Target: a lattice parameter c of 3.7157 Å for Nb3Co3SiGe2 (P-62m), within 0.0010 Å, to be reached by adjusting the share of Nb replaced by Ta. Runs use SevenNet-l3i5 in SevenNet. Possible settings: 0, 33.3, 66.7 and 100 % only.

Run one is at 66.7 % and gives 3.7262 Å. The result lies above the target, so a second run at 33.3 % is needed to find the direction. It gives 3.7162 Å. The search ends with this run, as the result lies within the tolerance.